## The biaxial strain in the (100) plane at which LiMgN (Pnma) reaches a given mean nearest-neighbour distance

To find the biaxial strain in the (100) plane at which LiMgN (Pnma) has a mean nearest-neighbour distance of 2.0928 Å (within 0.0040 Å), calculations were run with PBEsol using VASP. The data set contains runs for -4.5, -3, -1.5 and 0 %, and for no other settings.

The first run, at 0 %, gives 2.1020 Å.

We know that stretching a crystal usually moves its atoms apart. With the value so far too high, the next run is placed at −1.5 %. It gives 2.0814 Å.

No setting meets the tolerance. The target of 2.0928 Å lies between the results for −1.5 % and 0 %, which are neighbouring settings, but neither result is close enough. The closest is 0 %, with 2.1020 Å. A straight line between the two results reaches 2.0928 Å at about −0.7 %.